### Search for a target formation energy among crystals that contain tantalum

To identify which of 11 crystals that contain tantalum has a formation energy of -0.8621 eV/atom within 0.1000 eV/atom, we compute the formation energy of individual candidates sequentially with LDA in VASP 6.6.1.

The following table gives the known mean atomic mass for all candidates.

| candidate | mean atomic mass (u) |
|---|---|
| Ti2Ta2P3N (I4/mmm) | 70.57 |
| TaVN2 (P4/mmm) | 64.98 |
| Na4TaNb3O12 (Im-3m) | 37.18 |
| Ta3Nb2C5 (C2/m) | 78.87 |
| TaGaO4 (C2) | 52.44 |
| Ta3NbPt2 (Pmc2_1) | 170.99 |
| Ta3Nb5 (Pmmm) | 125.92 |
| ZrTa2C3 (I4/mmm) | 81.53 |
| Ta2Nb5WC2N6 (I4mm) | 69.90 |
| Ta3Co8Mo (P3m1) | 92.52 |
| HfTaPb2O6 (P4/mmm) | 86.98 |

Earlier results for crystals that contain tantalum show that those with a higher mean atomic mass mostly also have a higher formation energy. This tendency guides the choice of candidates.

For the first candidate, Ta2Nb5WC2N6, the calculation yields -1.0763 eV/atom.

The result being too low, the search proceeds to ZrTa2C3, whose mean atomic mass of 81.53 u is higher. It returns -0.7565 eV/atom.

A linear estimate places the target at a mean atomic mass of about 77.69 u. Among the candidates still available, Ta3Nb2C5 (78.87 u) lies nearest and returns -0.6574 eV/atom.

Contrary to the rule of thumb, Ta3Nb2C5 moved the result away from the target. Evidently the mean atomic mass does not account for everything, and the search goes on. With the result too high, Ti2Ta2P3N is selected for its lower mean atomic mass (70.57 u). Its calculated value is -0.8981 eV/atom.

Its result meets the target of -0.8621 eV/atom, so this is the crystal that was looked for.